Search over strain along [001] under uniaxial stress for a target volume per atom in Ga2Cd3Pt3 (Pmm2)

We look for the strain along [001] under uniaxial stress that gives Ga2Cd3Pt3 (Pmm2) a volume per atom of 18.62 Å³, to within 0.01 Å³, using PBE in VASP. The only settings we can calculate are -0.8, 0, +0.8 and +1.6 %.

At +1.6 % the calculation returns 18.78 Å³. So far the value is too high, and stretching a crystal usually gives it more volume. This points to +0.8 % as the next setting. It gives 18.73 Å³.

From the last two runs a straight line gives roughly −0.96 %. We take −0.8 % as the nearest setting. Result: 18.62 Å³. This meets the target of 18.62 Å³, so no further runs are needed.